The mean nearest-neighbour distance of crystals of space group P2_1/m: locating a target value

The question to be answered is which of 10 crystals of space group P2_1/m has a mean nearest-neighbour distance of 2.41 Å, within 0.03 Å. The mean nearest-neighbour distance is calculated for one candidate at a time with PBEsol in GPAW.

The following table gives the known mean atomic mass of every candidate.

| candidate | mean atomic mass (u) |
|---|---|
| Pd4Si3Ge | 72.82 |
| KHS | 24.06 |
| PbSO3 | 57.45 |
| Na3MnPCO7 | 21.45 |
| PdPtSi2 | 89.42 |
| HfTiSi2 | 70.63 |
| NaHS | 18.69 |
| Ta3VC4 | 80.23 |
| NiIrGe2 | 99.04 |
| RbHS | 39.51 |

Earlier results for crystals of space group P2_1/m show that those with a higher mean atomic mass mostly have a larger mean nearest-neighbour distance. This is used to guide the choice of the next candidate. The first candidate chosen is RbHS. Its mean nearest-neighbour distance is calculated as 1.91 Å. This is too low, so a crystal with a higher mean atomic mass is taken next: Ta3VC4, whose mean atomic mass is 80.23 u. It gives 2.16 Å. A value below the target calls for a crystal with a higher mean atomic mass. The choice falls on NiIrGe2 (99.04 u), which yields 2.41 Å. Since the target of 2.41 Å is met within the tolerance, this crystal is taken as the answer.